### AgPN2 (I-42d): adjusting pressure to obtain a required band gap

This brief records a search for the pressure that brings the band gap of AgPN2 (I-42d) to 2.37 eV, to within 0.01 eV, using MS0 as implemented in VASP. Calculations are available only at the following settings: 0, 4, 8, 12 and 16 GPa.

The run at 0 GPa returns 2.18 eV. An extreme setting was used for the first run, and the resulting value fell short of the target. The remaining settings all lie on one side of it. Of these, 4 GPa came next and gave 2.25 eV. A linear estimate from the last two results places the target near 10.9 GPa. At 12 GPa, the closest setting available, the value is 2.37 eV. The target is thereby reached within the tolerance, which ends the search after a total of three runs.